We screen 8 crystals of space group Pm that contain zinc for a shear modulus of 7 GPa, within 1 GPa, calculating one candidate after another with SevenNet-0 in SevenNet 0.13.0. The table lists the formation energy of the candidates, taken from earlier calculations.

| candidate | formation energy (eV/atom) |
|---|---|
| BaCaLiMgZn2 | −0.1510 |
| Zn3AlAg3Sn | −0.0123 |
| MgZnCd2O4 | −1.5317 |
| Zn3Ni4Si3 | −0.3979 |
| Zn4Te2SeS | −0.5783 |
| ZnBe3SeO3 | −1.7933 |
| Zn2Hg2Te3Se | −0.3504 |
| ZnCd2CuO4 | −0.9472 |

For crystals of space group Pm that contain zinc, earlier results show that a higher formation energy mostly goes with a lower shear modulus, and the choice of candidates follows this.

1. First, ZnBe3SeO3 is calculated: 34 GPa.
2. The result is too high. Next is BaCaLiMgZn2, whose formation energy is higher (−0.1510 eV/atom), giving 7 GPa.

This crystal satisfies the target within tolerance and is the one sought.